Exercise: which of 12 crystals that contain arsenic has an effective electron mass of 0.4 mₑ, within 0.1 mₑ? The effective electron mass is calculated one candidate at a time with PBE in Quantum ESPRESSO 7.5. For each candidate, the band gap from earlier calculations is:

```
candidate             band gap (eV)
Ga3As2P (Cm)                   0.57
Li3GaMo2As2O14 (P-1)           2.86
Al5GaIn6As2P10 (P1)            1.06
Ga4As3P (Amm2)                 0.43
Tl3AsSe3 (R3m)                 0.85
Ca6Sb2AsN (Fm-3m)              0.63
Al3AsN2 (Cmc2_1)               1.91
Al3Ga2As2P3 (R3m)              1.20
LiScAs2O7 (C2)                 3.44
Li2Zn2AsP (P-4m2)              0.97
AlGa2As2P (I-4m2)              1.08
VBi2AsO8 (I-4)                 2.45
```

Earlier results for crystals that contain arsenic show that those with a larger band gap mostly have a larger effective electron mass. This guides the choice of the next candidate.

The first candidate is Ca6Sb2AsN. Its effective electron mass comes out as 0.2 mₑ.

This is too low, so a crystal with a larger band gap is tried next: Tl3AsSe3, whose band gap is 0.85 eV. It gives 0.4 mₑ.

The condition is satisfied, and the search is complete after two runs.